Which of 15 crystals of space group P6_3/mmc has a maximum lasting d-shell moment of 0.188 μB, within 0.020 μB? The maximum lasting d-shell moment is calculated with PBEsol+DMFT in w2dynamics 1.1.5 on the bands of Quantum ESPRESSO 7.5, one candidate at a time. The geometries used here had been relaxed with r2SCAN. The DMFT results are for the paramagnetic state at 600 K. Earlier calculations have given the maximum instantaneous d-shell moment for every candidate. These values are collected below.

```
candidate  max. instantaneous moment of a d shell (μB)
AlCuO2                                            0.37
V2AlN                                             1.84
IrRu3                                             1.58
Al3Rh                                             1.11
Mo3Ge                                             1.73
InNi3                                             1.00
LiNbS2                                            1.65
Rh                                                1.33
Ni3Sn                                             0.98
Ti3Ag                                             1.72
Ti3AlC2                                           1.53
Ti3GaC2                                           1.53
V2GeC                                             1.79
MnCoGe                                            3.38
TaPd3                                             0.77
```

The choice is guided by earlier results for crystals of space group P6_3/mmc, in which the maximum lasting d-shell moment is mostly larger where the maximum instantaneous d-shell moment is larger.

The first crystal calculated is Ti3AlC2, with a maximum lasting d-shell moment of 0.065 μB. As the value lies below the target, LiNbS2 is selected, having a larger maximum instantaneous d-shell moment of 1.65 μB. It gives 0.019 μB. With LiNbS2, the distance to the target increases, so the maximum instantaneous d-shell moment cannot be the only relevant quantity. The search is carried on. Since the result is too low, a larger maximum instantaneous d-shell moment is required. The candidate V2GeC (1.79 μB) gives 0.142 μB. The value falls short of the target. Next, V2AlN is chosen for its larger maximum instantaneous d-shell moment (1.84 μB), and 0.205 μB is obtained. The search is ended here, since this crystal is the one sought. It was found after four runs.